To find which of 9 crystals of space group I-42d reaches a minimum direct gap of 1.34 eV within 0.10 eV, we ran r2SCAN+D3(BJ) calculations in VASP 6.6.1, one candidate at a time. Values of mean nearest-neighbour distance for all candidates were available from earlier calculations:

```
candidate,mean nearest-neighbour distance (Å)
AlAuS2,2.314
SiS2,2.131
AlAuSe2,2.444
MgSiN2,1.829
MgGeAs2,2.470
AlAuTe2,2.652
GeS2,2.226
MgSiAs2,2.412
MgCdTe2,2.789
```

Among crystals of space group I-42d, a larger mean nearest-neighbour distance had mostly gone with a smaller minimum direct gap in earlier results, and we chose candidates accordingly.

1. The first candidate was AlAuSe2, and its minimum direct gap came out as 0.67 eV.
2. The result fell short of the target, so we went to AlAuS2, whose mean nearest-neighbour distance of 2.314 Å is smaller. It gave 1.33 eV.

It was within the tolerance, so this crystal was the one sought and the search stopped.